Which of 8 crystals that contain oxygen has a density of 5.85 g/cm³, within 0.08 g/cm³? We answer this one candidate at a time. Each calculation uses PBEsol in VASP.

Below, each candidate appears with its known mean atomic mass.

| candidate | mean atomic mass (u) |
|---|---|
| Mg2CrWO8 (Amm2) | 34.4 |
| Sc2Sn2O7 (Fd-3m) | 39.9 |
| La3Y3Ta2O14 (C2) | 57.7 |
| YAl2GaO6 (Pm) | 30.9 |
| Ca2Zr2Ni3O8 (I4/mmm) | 37.8 |
| TiCu3O4 (P2/m) | 37.8 |
| Y2SnPbO6 (R-3) | 60.0 |
| Gd2AlGaO6 (Cm) | 50.7 |

Earlier results for crystals that contain oxygen show a pattern. Those with a higher mean atomic mass mostly have a higher density. This guides the choice.

1. The first calculation is for La3Y3Ta2O14. It yields 6.83 g/cm³.
2. Too high. The next candidate needs a lower mean atomic mass. We take Sc2Sn2O7, at 39.9 u. The result is 5.65 g/cm³.
3. The value is too low. We choose Gd2AlGaO6, whose mean atomic mass is higher, at 50.7 u. It returns 6.36 g/cm³.

Conclusion: the search finds no crystal. The target is 5.85 g/cm³. By the results and the search rule, this requires a mean atomic mass between 39.9 u and 50.7 u. No untried candidate has a mean atomic mass in that range. Sc2Sn2O7 came closest, with 5.65 g/cm³.